# Finding a crystal with a wanted net spin moment per atom among films that contain calcium

The question is which of 10 films that contain calcium reaches a net spin moment per atom of 0.843 μB, with a tolerance of 0.050 μB. PBEsol calculations in Quantum ESPRESSO test one candidate at a time. Earlier calculations supply the density of states near the Fermi level for all candidates, which are listed here.

```
candidate	crystal structure	film	DOS within 0.2 eV of the Fermi level (states/eV per atom)
CaMnZn2(100)	P4/nmm	4.0 Å	0.84
CaCo2As2(101)	–	11 Å, As at the surface	0.70
Ca3Co6Sb2As4(101)	–	11 Å, Sb at the surface	0.81
Ca3Co6As4P2(101)	–	11 Å, P at the surface	0.68
CaMn2Ge2(100)	I4/mmm	3.9 Å	0.76
CaMnSn(100)	P4/nmm	4.4 Å	1.16
CaCoNiP2(100)	I-4m2	7.7 Å	0.57
CaMnSi(100)	P4/nmm	5.8 Å	0.76
CaCoNiAs2(100)	I-4m2	6.0 Å	0.68
CaCo2P2(100)	I4/mmm	5.7 Å	0.51
```

Within films that contain calcium, density of states near the Fermi level and net spin moment per atom mostly rise together in earlier results, with a higher density of states near the Fermi level giving a larger net spin moment per atom. This guides which candidate comes next. The first candidate is CaMnSi(100), and its net spin moment per atom comes out as 0.642 μB. The result is too low. Next is Ca3Co6Sb2As4(101), whose density of states near the Fermi level is higher at 0.81 states/eV per atom, and it gives 0.009 μB. Against expectation, the value for Ca3Co6Sb2As4(101) moves off target. Other factors besides density of states near the Fermi level play a part, and the search goes on. Since the value is too low, CaMnSn(100) follows, with its higher density of states near the Fermi level of 1.16 states/eV per atom. The result is 1.304 μB. The result is too high. Next is CaMnZn2(100), whose density of states near the Fermi level is lower at 0.84 states/eV per atom, and it gives 0.819 μB. This crystal meets the target within the tolerance, which ends the search.